Goal: find the strain along [001] under uniaxial stress at which the volume per atom of Ti2Ni (Fd-3m) equals 15.17 Å³ to within 0.01 Å³. Method: MEAM calculations in LAMMPS 22 Jul 2025. Only the following settings can be used in a run: -2.4, -1.2, 0, +1.2 and +2.4 %.

The first run, at −2.4 %, gives 14.92 Å³. At this point the result is too low. It is known that stretching a crystal usually gives it more volume. Applying this, the next setting is 0 %, and the run gives 15.03 Å³. The linear estimate from the last two runs is about +3.1 %. At +2.4 %, the nearest available setting, the result is 15.16 Å³. No further runs are needed, because this value is within the tolerance. In total, the search took three runs.